## Adjusting biaxial strain in the (11-20) plane to reach a chosen in-plane stress in GeSnTeSe (R3m)

This search looks for the biaxial strain in the (11-20) plane at which GeSnTeSe (R3m) reaches an in-plane stress of -0.4 GPa, within 0.1 GPa. I ran the calculations with PBE in GPAW. In this setup, runs are possible only at -1, -0.5, +0.5 and +1 %.

I began with a run at +1 %, which gave 0.6 GPa. The value so far is too high. Since more stretching needs more tensile stress, I moved to -0.5 %, which gave -0.4 GPa. The result lies within the tolerance of the target, so no further runs are needed.